Finding the thickness of a film with (110) faces at which AlAs (zinc blende) reaches a target electron affinity

At which thickness of a film with (110) faces does the electron affinity of AlAs (zinc blende) reach 4.24 eV, within 0.04 eV? We answer this with HSE06@PBE calculations in GPAW. The structures used here come from an earlier relaxation with PBE. The choice is limited to 6.1, 10.1, 14.2 and 18.2 Å. A run at a setting in between is not possible.

Our first calculation is at 10.1 Å. It yields 4.30 eV. We are above the target. To find the direction, we also run at 6.1 Å. This gives 4.82 eV. The result moved further from the target. A run on the other side, at 18.2 Å, gives 4.11 eV. The runs at 10.1 Å and 18.2 Å bracket the target. The next run is at 14.2 Å, in between. The result is 4.21 eV. The value matches 4.24 eV within the tolerance, and no further run is needed.